To find a maximum zone-centre phonon frequency without LO shift of 2231 cm⁻¹ within 10 cm⁻¹ among 10 crystals that contain sulfur, candidates are calculated one at a time with SevenNet-l3i5+D3(BJ) in SevenNet. Previously calculated volumes per atom of the candidates are given in the table below.

| candidate | volume per atom (Å³) |
|---|---|
| Li2C2SN2O (Pm) | 14.74 |
| SiGeS4 (P-4m2) | 21.55 |
| GaIn5Se5S (P3m1) | 28.28 |
| Ga6SeS5 (Cm) | 22.05 |
| WSnS4 (P-6m2) | 19.41 |
| ZrHfS4 (P-3m1) | 21.85 |
| AlGaIn2S6 (R3) | 19.79 |
| GaInS2 (R3m) | 24.00 |
| BaCdSO (R3m) | 21.32 |
| WMoSe2S2 (Pm) | 18.28 |

Among crystals that contain sulfur, a larger volume per atom has mostly gone with a lower maximum zone-centre phonon frequency without LO shift in earlier results. The choice is guided by this.

WSnS4 comes first and gives 412 cm⁻¹.

Since the result is too low, we turn to a smaller volume per atom and take Li2C2SN2O (14.74 Å³). It gives 2235 cm⁻¹.

The search therefore ends here, with this crystal as the one sought.